Which of 14 crystals of space group P3m1 has a volume per atom of 16.610 Å³ within 0.800 Å³? Volume per atom is calculated one candidate at a time with TM in VASP.

Mean atomic mass, already known, for each candidate:

```
candidate    mean atomic mass (u)
ScGa5N6                      39.8
ScIn5N6                      58.6
In3NiAg                     102.2
InSiCN                       42.2
Cd5HgTe4Se2                 119.2
BeCd5Te4Se2                 103.3
TiSi2C3                      23.3
SiGe3                        61.5
In3NiPd                     101.9
GaSiCN                       31.0
ScAl5N6                      22.0
Ge3C                         57.5
GaBP2                        35.6
AlIn3As3N                    76.3
```

Earlier results for crystals of space group P3m1 show that a higher mean atomic mass mostly goes with a larger volume per atom. This guides the choice of candidates.

GaBP2 first. Its volume per atom comes out as 15.497 Å³. Since the target is undershot, the next candidate is ScGa5N6, whose mean atomic mass is higher at 39.8 u, and it returns 12.002 Å³. Against the rule of thumb, the result for ScGa5N6 moved away from the target. Mean atomic mass alone does not decide it. Search continues. Since the result falls short, the next pick has a higher mean atomic mass: SiGe3 at 61.5 u, yielding 21.537 Å³. By a straight line through the last two results, the target lies near a mean atomic mass of 50.3 u. Ge3C, at 57.5 u, comes nearest and gives 16.837 Å³. This crystal is the one looked for, and the search ends here.